In this example we search among 11 crystals of space group P2_1. The goal is a net spin moment per atom of 0.21 μB, within 0.02 μB. We run PBE calculations in VASP 6.6.1, one candidate after another. For each candidate, the volume per atom has been calculated before. These values are collected below.

```json
[
  {"candidate": "MnMoGe2", "volume per atom (Å³)": 14.9},
  {"candidate": "CoRuSn2", "volume per atom (Å³)": 16.9},
  {"candidate": "CrCoSi6P6", "volume per atom (Å³)": 16.4},
  {"candidate": "CoGe3P3", "volume per atom (Å³)": 17.0},
  {"candidate": "FePtGe2", "volume per atom (Å³)": 15.0},
  {"candidate": "CoRuSi2", "volume per atom (Å³)": 12.2},
  {"candidate": "LaCrIr", "volume per atom (Å³)": 23.0},
  {"candidate": "NiGe3P3", "volume per atom (Å³)": 17.7},
  {"candidate": "FeCoSiGe", "volume per atom (Å³)": 11.8},
  {"candidate": "GaFe2P", "volume per atom (Å³)": 11.9},
  {"candidate": "Cr3Ni3B2", "volume per atom (Å³)": 9.9}
]
```

The volume per atom is a good guide here. For crystals of space group P2_1, earlier results show that a larger volume per atom mostly means a smaller net spin moment per atom. We choose candidates with this in mind.

1. Our first choice is FePtGe2. For it we obtain 0.00 μB.
2. The target is higher than this. We move to a crystal with a smaller volume per atom. That is FeCoSiGe, at 11.8 Å³. The result is 0.26 μB.
3. A straight line through the last two results puts the target at a volume per atom of about 12.4 Å³. Of the remaining candidates, CoRuSi2 comes nearest (12.2 Å³), and it gives 0.23 μB.

That is a match. The crystal meets the target of 0.21 μB, and the search ends after three runs.